At which biaxial strain in the (11-20) plane does the volume per atom of AlGa2P2N (P3m1) reach 17.27 Å³, within 0.02 Å³? We answer this with PBE+D3(BJ) calculations in GPAW. Only a fixed set of settings can be used. These are -1.5, -1, -0.5 and 0 %.

Our first calculation is at 0 %. It yields 17.37 Å³. The last run gives a value that is too high. The next setting follows from the fact that stretching a crystal usually gives it more volume. It is -1 %, and it gives 17.16 Å³. Fit a straight line to the last two points. It predicts the target at about -0.48 %. So we try -0.5 %, which gives 17.26 Å³. This is close enough to 17.27 Å³. The search ends after three runs.